The aim is to find which of 10 crystals that contain aluminium has a band gap of 3.39 eV, to within 0.10 eV. The band gap is calculated for one candidate at a time with r2SCAN+rVV10 in VASP. The crystal structures were relaxed beforehand with r2SCAN, a different method from the one used for the values here.

The table below lists the known mean atomic mass of each candidate.

```
candidate	mean atomic mass (u)
La2ScAlO6 (P4/mmm)	45
TaAlRhRu (P4mm)	103
Li4AlGa3O8 (P1)	24
AlGa2In3Sb4P2 (C2)	88
Sc5Al3N8 (R-3m)	26
TiAlNi2 (Heusler)	48
LuAl3 (P6_3/mmc)	64
La2ScAl3O9 (P-3m1)	37
Al2PtRu (P4/mmm)	88
Mo2AlN (P6_3/mmc)	58
```

For crystals that contain aluminium, previous results indicate that the band gap is mostly smaller where the mean atomic mass is higher, and the search makes use of this. First to be calculated is TaAlRhRu, with a band gap of 0.00 eV. This is too low, so a crystal with a lower mean atomic mass comes next: La2ScAlO6, whose mean atomic mass is 45 u. It gives 3.39 eV. With this the search is complete after two runs: this is the crystal required.